For In2CdTe2Se2 (C2), the strain along [100] under uniaxial stress is to be found at which the mean nearest-neighbour distance comes to 2.7061 Å, with a tolerance of 0.0010 Å. The runs are done with SevenNet-l3i5 in SevenNet 0.13.0. Only the settings -3, -1.5, 0, +1.5 and +3 % can be used for the runs.

At +1.5 %, a value of 2.7201 Å is found in the first run.
Because stretching a crystal usually moves its atoms apart, a value that is too high indicates on which side the next setting should lie. The setting 0 % was taken and yielded 2.7146 Å.
The linear estimate from the last two runs is about -2.3 %. At -3 %, the closest setting available, 2.7043 Å is obtained.
The target lies between the results at -3 % and 0 %, so -1.5 % is tried next. It gives 2.7093 Å.
The search ends without a setting inside the tolerance. Of the two neighbouring settings -3 % and -1.5 %, whose results enclose the target of 2.7061 Å, the closer one is -3 %, at 2.7043 Å. Linear interpolation between them places 2.7061 Å at about -2.5 %.